The biaxial strain in the (0001) plane at which the band gap of TiCd2GeO6 (R3) reaches 2.161 eV, within 0.010 eV, is sought. It is determined by calculations with PBE in Quantum ESPRESSO 7.5. Only the settings -2, -1, 0, +1 and +2 % can be used for runs.

At 0 %, a value of 2.221 eV is obtained. As the result is too high and a single run does not indicate the direction, a second calculation is performed at −1 %, yielding 2.263 eV. The last two runs, joined by a straight line, put the target at roughly +1.4 %. The run is made at +1 %, the nearest available setting, and gives 2.159 eV. The tolerance is met, and no further runs are needed. In all, three runs were made.